### A target work function among films that contain silicon

The question is which of 14 films that contain silicon has a work function of 4.337 eV, within 0.030 eV. We calculate the work function with PBEsol in the unnamed code, one candidate at a time. From earlier calculations, we already know the mean nearest-neighbour distance of each candidate:

| candidate | crystal structure | film | mean nearest-neighbour distance (Å) |
|---|---|---|---|
| TaSi2(001) | – | 8 Å, Si at the surface | 2.542 |
| Ca5Co6Ni4Si10(100) | – | 10 Å, Ni at the surface | 2.372 |
| TiPtSi(001) | Pnma | 14.7 Å | 2.464 |
| Fe6SiSn(0001) | – | 8 Å, Si at the surface | 2.462 |
| ZrTiSi2(100) | P2_1/m | 5.1 Å | 2.578 |
| CoNi2PtSi4(010) | – | 12 Å, Pt at the surface | 2.280 |
| Ni4SiGe(100) | Pmn2_1 | 5.6 Å | 2.310 |
| Si5Ge4C(11-20) | R3m | 5.6 Å | 2.260 |
| MoSi2(11-20) | P6_222 | 3.8 Å | 2.480 |
| Ti2VSi2Ge(010) | – | 9 Å, V at the surface | 2.534 |
| YAl2Si2(11-20) | P-3m1 | 8.4 Å | 2.563 |
| WSiGe(0001) | P3_212 | 6.7 Å | 2.528 |
| ThRh2Si2(100) | I4/mmm | 8.1 Å | 2.486 |
| NbSiC2(11-20) | R3m | 8.0 Å | 1.901 |

For films that contain silicon, the mean nearest-neighbour distance and the work function have mostly moved in opposite directions in earlier results: a larger mean nearest-neighbour distance, a smaller work function. That tells us where to look next. So we try TaSi2(001) first, and the work function is 4.152 eV. Since that's too low, we look for a smaller mean nearest-neighbour distance. For TiPtSi(001) the mean nearest-neighbour distance is 2.464 Å, and the result is 4.338 eV. That is within the tolerance, so this crystal is the one we were looking for, found after two runs.